Task: find which of 9 crystals that contain gallium has an estimated Vickers hardness of 6.89 GPa, within 0.20 GPa. The estimated Vickers hardness is calculated for one candidate at a time with LDA in the unnamed code.

Earlier calculations give the formation energy of each candidate:

```
candidate   structure  formation energy (eV/atom)
Ga2BP3             Cc                       -0.33
Ga2AsP           P3m1                       -0.36
Ga2In2SbP3       Cmm2                       -0.19
Ga2AsP            R3m                       -0.36
Ga4PN3          P-43m                       -0.46
GaAs         wurtzite                       -0.31
AlGa4In3P8        R3m                       -0.33
GaIn3SbP3         R3m                       -0.16
Ga3InSbP3         R3m                       -0.23
```

For crystals that contain gallium, the estimated Vickers hardness is mostly lower where the formation energy is higher, according to earlier results. The next candidate is chosen on this basis.

Run 1: Ga4PN3, giving 12.85 GPa. Next, with a higher formation energy: Ga3InSbP3 (-0.23 eV/atom), giving 6.15 GPa. Too low. A candidate with a lower formation energy is next, GaAs (-0.31 eV/atom), which gives 6.83 GPa. This crystal is the one sought, and the search ends.